The question is at what uniaxial strain along z the energy above the undeformed crystal of CdS (zinc blende) reaches 3.6 meV/atom, to within 0.2 meV/atom. It is answered by calculations with r2SCAN in the unnamed code. Only +0.5, +1, +1.5, +2, +2.5 and +3 % are on offer as run settings.

We begin at +2 %, which gives 2.3 meV/atom. Current result too low. Physically, the energy rises as the crystal is deformed further. That points towards +3 %, which returns 5.1 meV/atom. Between +2 % and +3 % the value passes the target, so +2.5 % is tried next. Result: 3.5 meV/atom. That is within the tolerance of the target, so the search stops here after three runs.

Table of runs below, listed in the order they were carried out.

\begin{tabular}{lr}
\hline
strain (\%) & energy above the undeformed crystal (meV/atom) \\
\hline
2 & 2.3 \\
3 & 5.1 \\
2.5 & 3.5 \\
\hline
\end{tabular}